Target: a strain normal to the plane of -0.9 % within 0.1 % for Y3C2Br (P-3m1). Variable: biaxial strain in the (0001) plane. Calculations: LDA, VASP. Given: calculations can be carried out at -1.5, -0.75, +0.75 and +1.5 % and at no intermediate or further setting.

At -0.75 %, the first run gives 0.5 %.

It is known that a crystal that is stretched in a plane usually gets thinner across it. With the value too high, the search moves to +1.5 %, which gives -0.9 %.

The target is -0.9 %, and this result is within the tolerance. Total: two runs.